At what pressure does Zn3Cd2SeS4 (R3m) reach a lattice parameter a of 3.984 Å, to within 0.002 Å? Calculations with Stillinger-Weber in LAMMPS can settle this. The settings available are 0, 0.5, 1 and 1.5 GPa. No other values can be run.

A first calculation at 0.5 GPa comes out at 3.987 Å. The value so far is too high. Since pressure usually shortens the lattice parameters, the next setting to try is 1.5 GPa, and that gives 3.969 Å. Between 0.5 GPa and 1.5 GPa the value crosses the target, so 1 GPa is next. It comes out at 3.978 Å. This is a case where the available settings are simply too coarse. The results for the neighbours 0.5 GPa and 1 GPa bracket 3.984 Å, but neither is within tolerance. The nearest is 0.5 GPa, at 3.987 Å. A straight-line interpolation between the two suggests about 0.67 GPa.